Using PET-MAD-S 1.6 in UPET, we compute the maximum zone-centre phonon frequency without LO shift of 10 crystals of space group Cm that contain selenium one by one until a candidate reaches 219.75 cm⁻¹ within 6.00 cm⁻¹. Earlier calculations provide the volume per atom of each candidate, listed in the following table.

```
candidate,volume per atom (Å³)
Mg5Cd5Se8S2,26.772
Li2HgSiTeSe3,25.579
Zn5Cd5Se8S2,24.932
MgCd2HgSe4,28.395
Zn2Cd3Se2S3,24.097
GeSnSb4Se8,29.100
LuTa2BiSe8,27.836
Ge4TeSe2S5,21.468
Zn6Cd2SeS7,21.363
Sn2Bi2Te4Se,34.573
```

The choice of candidates follows a trend seen in earlier results for crystals of space group Cm that contain selenium. In these, a larger volume per atom usually comes with a lower maximum zone-centre phonon frequency without LO shift.

1. Our first calculation, for Li2HgSiTeSe3, gives 421.05 cm⁻¹.
2. Since the result is too high, the next candidate has a larger volume per atom. GeSnSb4Se8 (29.100 Å³) gives 215.97 cm⁻¹.

With this result inside the tolerance, the search identifies this crystal and concludes after two runs.